The goal is a defect formation energy of 7.0 eV, within 0.3 eV, found among 13 hafnium vacancies. The defect formation energy of each candidate is calculated in turn with LDA in VASP. For reference, the table below gives the outward shift of the neighbours of the candidates, taken from earlier calculations.

| candidate | crystal structure | defect | mean outward shift of neighbours (Å) |
|---|---|---|---|
| Hf2Si | I4/mcm | Hf vacancy, cell of 23 atoms | −0.002 |
| HfTiC2 | R-3m | Hf vacancy, cell of 27 atoms | 0.067 |
| HfSeS | – | Hf vacancy, sheet, cell of 35 atoms | 0.104 |
| Hf3Cu4Ge2 | P-62m | Hf vacancy, cell of 26 atoms | −0.033 |
| HfTi2CN2 | P-3m1 | Hf vacancy, cell of 23 atoms | 0.081 |
| ZrHfMoN3 | P3m1 | Hf vacancy (site 1 of 2), cell of 47 atoms | 0.065 |
| HfO2 | P4_2/mnm | Hf vacancy, cell of 23 atoms | 0.148 |
| HfNbCN | R3m | Hf vacancy, cell of 27 atoms | 0.068 |
| HfNbN2 | P-3m1 | Hf vacancy, cell of 31 atoms | 0.065 |
| ZrHfTa2Si4 | Pmm2 | Hf vacancy, cell of 31 atoms | −0.066 |
| HfC | rock salt | Hf vacancy, cell of 31 atoms | 0.091 |
| Hf3TiC4 | R-3m | Hf vacancy (site 2 of 2), cell of 31 atoms | 0.074 |
| Hf2TiNbO8 | Pmmm | Hf vacancy (site 1 of 2), cell of 35 atoms | 0.180 |

We can use a trend seen before in hafnium vacancies: a larger outward shift of the neighbours mostly comes with a higher defect formation energy. It points to the next candidate.

The search opens with the Hf vacancy in ZrHfTa2Si4, whose defect formation energy is 2.7 eV.

That is too low, so next is a crystal with a larger outward shift of the neighbours. This is the Hf vacancy in Hf2Si, at −0.002 Å, and it gives 3.4 eV.

The result is too low. We move to the Hf vacancy in HfTi2CN2, whose outward shift of the neighbours is larger at 0.081 Å, and get 4.1 eV.

The last result sits below the target. Next comes the Hf vacancy in HfO2, with its larger outward shift of the neighbours of 0.148 Å, and it gives 6.8 eV.

That matches 7.0 eV within the tolerance, so this is our crystal.